The aim was to find the strain along [001] under uniaxial stress at which the density of CoCu2Ag (Pmm2) reached 9.278 g/cm³, within 0.005 g/cm³. Calculations with PET-OMat-S in UPET were used to answer this. The set of settings at which runs could be made was restricted to -1.6, -0.8, 0, +0.8 and +1.6 %.

The search began at 0 %, which gave 9.226 g/cm³. The current value was too low, and stretching a crystal usually lowers its density. Accordingly, -1.6 % was chosen as the next setting. Its run gave 9.276 g/cm³. The tolerance was met at this point, and the search ended.